This section searches 13 crystals of space group R-3m for one whose density equals 4.243 g/cm³, allowing a deviation of 0.300 g/cm³. Each candidate is calculated separately in SevenNet with SevenNet-l3i5. Each candidate is listed below together with its mean atomic mass, which is already known.

\begin{tabular}{lr}
\hline
candidate & mean atomic mass (u) \\
\hline
AgBiO2 & 87 \\
Ge2TeSe & 88 \\
MgGeO2 & 32 \\
AgAsSe2 & 85 \\
GeSb2S4 & 63 \\
NaFeO2 & 28 \\
LiEuO2 & 48 \\
LaLu3Zr4O14 & 57 \\
Co3Cu3Sn2 & 76 \\
AlAgTe2 & 98 \\
WB2 & 68 \\
Hf4C3N & 96 \\
La3LuZr4O14 & 54 \\
\hline
\end{tabular}

For crystals of space group R-3m, previous results suggest that the mean atomic mass and the density tend to rise together: those with a higher mean atomic mass mostly have a higher density. This serves as a guide in the present search. For Co3Cu3Sn2, the first crystal considered, the density comes out as 9.257 g/cm³. To lower the result, a candidate with a lower mean atomic mass is selected, namely MgGeO2 (32 u). It yields 4.647 g/cm³. Linear estimation from the two latest results indicates a mean atomic mass of about 28 u. Of those remaining, NaFeO2 (28 u) is the nearest, and it gives 4.183 g/cm³. NaFeO2 meets the target with 4.183 g/cm³, after three runs.